## Using the pressure to reach a given mean nearest-neighbour distance for Al (fcc)

For Al (fcc), which pressure gives a mean nearest-neighbour distance of 2.81 Å, to within 0.01 Å? Calculations with PBEsol, run in VASP 6.6.1, will tell us. Calculations can only be run at the following settings: 0, 2.5, 5 and 10 GPa.

The first run, at 0 GPa, gives 2.84 Å. Our value is too high. It is known that pressure usually brings the atoms closer together, so the search continues with 5 GPa. This gives 2.79 Å. A linear estimate from the last two runs puts the target at about 3.0 GPa. The nearest setting we can use is 2.5 GPa, giving 2.81 Å. That is within the tolerance, so the search finishes after three runs.